Tuning the mean nearest-neighbour distance of MgCN2 (R-3m) by biaxial strain in the (0001) plane

At which biaxial strain in the (0001) plane does the mean nearest-neighbour distance of MgCN2 (R-3m) reach 1.476 Å, within 0.001 Å? We answer this with PBEsol calculations in Quantum ESPRESSO. The settings available for the runs are -1.2, 0, +1.2 and +2.4 %, and no others.

The search opens with a run at 0 %, which gives 1.472 Å.

So far the result is too low. We know that stretching a crystal usually moves its atoms apart, so the next run uses +2.4 %. It gives 1.480 Å.

The linear estimate from the last two runs puts the target near +1.2 %. We run at +1.2 %, the closest setting available, and get 1.476 Å.

This meets the target of 1.476 Å within the tolerance. The search is complete.

The runs described above are summarized below in the order they were performed.

```
strain (%)  mean nearest-neighbour distance (Å)
0                                         1.472
2.4                                       1.480
1.2                                       1.476
```